Which of 9 crystals that contain lead has an effective electron mass of 0.567 mₑ, within 0.020 mₑ? The effective electron mass is calculated with r2SCAN+rVV10 in VASP 6.6.1, one candidate at a time. The structures used here come from a prior relaxation with rev-vdW-DF2.

Each candidate has a minimum direct gap from earlier calculations. These are listed below.

| candidate | minimum direct gap (eV) |
|---|---|
| InPb2PO6 (Pmm2) | 1.7 |
| PbBi2Se4 (R-3m) | 0.6 |
| Pb4TeSe2S (Pm) | 0.4 |
| Pb2SO (P-4m2) | 0.7 |
| Pb3SeO6 (P2_1/m) | 2.6 |
| Sr2Pb2SO3 (Fmm2) | 0.8 |
| MgPbO2 (P4mm) | 2.7 |
| ScTaPb2O6 (Pmm2) | 3.1 |
| GePbS2 (Pmc2_1) | 1.5 |

Among crystals that contain lead, a larger minimum direct gap has mostly gone with a larger effective electron mass in earlier results. The search uses this as a guide. The first candidate is PbBi2Se4. Its effective electron mass comes out as 0.155 mₑ. The value is too low. The candidate InPb2PO6 has a larger minimum direct gap, 1.7 eV, and its result is 0.325 mₑ. This is too low, so the next candidate has a larger minimum direct gap: MgPbO2, with 2.7 eV. It gives 0.558 mₑ. This matches 0.567 mₑ within the tolerance. The search ends here.